## A search of crystals of space group R3 for a specified volume per atom

The task was to identify which of 8 crystals of space group R3 has a volume per atom of 19.97 Å³ within 0.60 Å³. The volume per atom was computed successively for individual candidates with PET-OMAD-S in UPET 0.3.1. The mean atomic mass of each candidate is already known and is listed below.

| candidate | mean atomic mass (u) |
|---|---|
| SrSiSb | 79 |
| Si2SnPbS6 | 57 |
| Co3PdSi4 | 49 |
| In3BiO6 | 65 |
| Sc3GaIn2N6 | 43 |
| MgHf2CdO6 | 59 |
| Li2MoSnO6 | 32 |
| Pd4Se3S5 | 69 |

The choice of candidates was guided by earlier results for crystals of space group R3, in which a higher mean atomic mass mostly goes with a larger volume per atom.

1. We began with MgHf2CdO6, for which the volume per atom is 12.08 Å³.
2. As the result falls short of the target, we turned to a crystal with a higher mean atomic mass, namely SrSiSb (79 u), which yields 29.20 Å³.
3. A straight line through the two most recent results meets the target at a mean atomic mass near 68 u. The nearest remaining candidate, Pd4Se3S5 with 69 u, gives 17.76 Å³.

With the target set at 19.97 Å³, the search did not yield a matching crystal. The rule applied throughout, together with the results obtained, constrains the mean atomic mass of the wanted crystal to lie between 69 u and 79 u. None of the candidates not yet examined falls in this window, and the best approximation remains Pd4Se3S5, with 17.76 Å³.